### Finding the biaxial strain in the (100) plane that gives Ta2VC3 (Immm) the wanted strain normal to the plane

At what biaxial strain in the (100) plane does Ta2VC3 (Immm) reach a strain normal to the plane of -0.959 %, within 0.090 %? To find out, I run calculations with LDA in GPAW. Runs are possible only at the following settings: -1.5, -0.75, +0.75 and +1.5 %.

First run: at -1.5 %, the value is 0.964 %.

So far the result is too high. It is known that a crystal that is stretched in a plane usually gets thinner across it. That points to +0.75 % as the next setting, and it gives -0.469 %.

Linearly, the last two runs point to about +1.52 %. The run at +1.5 %, as close as the settings allow, gives -0.930 %.

That is close enough to the target of -0.959 %, and the search stops after three runs.